**Setting the volume per atom of H4CN2O (P2_12_12) with the pressure: a worked example**

In this example we search for a value of the pressure. At that value, the volume per atom of H4CN2O (P2_12_12) should be 7.43 Å³, give or take 0.06 Å³. We use vdW-DF3-opt2 in Quantum ESPRESSO for every run. Only the following settings can be chosen for a run: 0, 0.5, 1 and 2 GPa.

The first run is at 0.5 GPa. It gives 7.85 Å³. The current value is too high. Here the physics helps, since pressure lowers the volume per atom. The next setting is therefore 2 GPa. It gives 7.32 Å³. The results at 0.5 GPa and 2 GPa bracket the target. We choose 1 GPa, a setting between the two. The result is 7.62 Å³. The search ends without a match. The target is 7.43 Å³. It lies between the results for 1 GPa and 2 GPa, which are neighbouring settings. Neither result is within the tolerance. 2 GPa comes closest, with 7.32 Å³. By linear interpolation, the target would be reached at about 1.63 GPa.